The search covers 13 crystals that contain arsenic. Its aim is a Debye temperature of 220.9 K, within 10.0 K. Each step is one calculation with PET-OMAD-S+D3(BJ) in UPET.

Already known for all candidates is the mean atomic mass. It appears in the table.

| candidate | mean atomic mass (u) |
|---|---|
| InAs (wurtzite) | 95 |
| AlGaIn3As5 (Cm) | 82 |
| Al2GaSbAs2 (I-4m2) | 66 |
| Al2B2AsP3 (Amm2) | 30 |
| Al2AsP (R3m) | 40 |
| ZnSiAsP (P-4) | 50 |
| B2AsN (P-4m2) | 28 |
| Al2SbAs (P-4m2) | 63 |
| Ga6SbAsP4 (Cm) | 62 |
| AlGaInSbAs2 (C2) | 81 |
| TiRhAs (half-Heusler) | 75 |
| In6SbAs4P (Pm) | 95 |
| Al4SbAs3 (R3m) | 57 |

Earlier results for crystals that contain arsenic show a trend. Those with a higher mean atomic mass mostly have a lower Debye temperature. This guides the choice of candidate.

For Al2GaSbAs2, the first candidate, the Debye temperature is 306.2 K.

The value is too high. The search moves to a higher mean atomic mass. For AlGaInSbAs2, with 81 u, the result is 251.8 K.

The target is lower. Hence AlGaIn3As5 is tried, whose mean atomic mass is higher at 82 u. Its value is 258.1 K.

The step to AlGaIn3As5 went the wrong way. The rule of thumb does not always hold. The mean atomic mass is one factor among others. To bring the result down, we pick a crystal with a higher mean atomic mass, namely InAs (95 u), and obtain 225.1 K.

The crystal matches the target within the tolerance. No further candidates are needed.